The aim is the biaxial strain in the (010) plane at which SiGe3O8 (P2/m) has a volume per atom of 9.323 Å³, to within 0.010 Å³. Calculations use rigid-ion Morse in LAMMPS 22 Jul 2025. Runs are restricted to 0, +0.8, +1.6 and +2.4 %, and the search is confined to these settings.

The first run, at 0 %, gives 9.135 Å³.

It is known that stretching a crystal usually gives it more volume. Because the current value is too low, the next run used +0.8 % and obtained 9.231 Å³.

A linear estimate puts the target at roughly +1.57 %, so the next run is at +1.6 %, the closest setting. It gives 9.330 Å³.

That result is within the tolerance, and the search stops after three runs.